This section finds the biaxial strain in the (010) plane giving NiAu2Pd2Pt3 (Fmm2) a mean nearest-neighbour distance of 2.767 Å, within 0.002 Å, using MACE-MPA-0 calculations in MACE 0.3.16. Calculations are available only at 0, +0.75, +1.5 and +2.25 %.

A first calculation at +0.75 % gives 2.754 Å. +2.25 % is chosen next. The value so far is too low, and stretching a crystal usually moves its atoms apart. The run with +2.25 % gives 2.774 Å.

A straight line through the last two runs reaches the target at about +1.72 %. The nearest available setting is +1.5 %, which gives 2.768 Å. This value meets the target within the tolerance, and the search is finished after three runs.